Out of 14 crystals of 5 elements, the aim was to find one with a volume per atom of 13.4 Å³, allowing 0.8 Å³. Candidates were calculated one after another with r2SCAN in VASP.

The known mean atomic mass of each candidate is given below.

| candidate | mean atomic mass (u) |
|---|---|
| Zn2Ag4Si2S7O (P1) | 53.68 |
| Zn2BeCdTe2Se2 (Cmm2) | 83.17 |
| KPH2SO3 (Cm) | 19.02 |
| CsKAgSbCl6 (F-43m) | 61.43 |
| AlGa3InAs4P (Cm) | 68.16 |
| Rb2KAsCl5F (I4mm) | 48.12 |
| KLaZrSnO6 (I-4) | 48.39 |
| Cu4Hg2GeSnSe8 (Amm2) | 92.40 |
| BaSr2Ti4PbO12 (P4/mmm) | 45.16 |
| Mg2Ge2Te3Se2S (Cm) | 76.67 |
| LiLaHfTiO6 (F-43m) | 46.82 |
| HfSiGeSnO8 (Pmmm) | 43.83 |
| ZrHfSiGeO8 (I-4m2) | 41.54 |
| CsRbPdBr5Cl (Imm2) | 84.42 |

The choice was guided by earlier results for crystals of 5 elements: among them, a higher mean atomic mass mostly came with a larger volume per atom.

1. The search started with LiLaHfTiO6. Its volume per atom was 12.5 Å³.
2. The last value fell short of the target, so KLaZrSnO6, with its higher mean atomic mass of 48.39 u, was calculated next, giving 13.6 Å³.

The result was within the tolerance of the target, which identified this crystal as the one sought.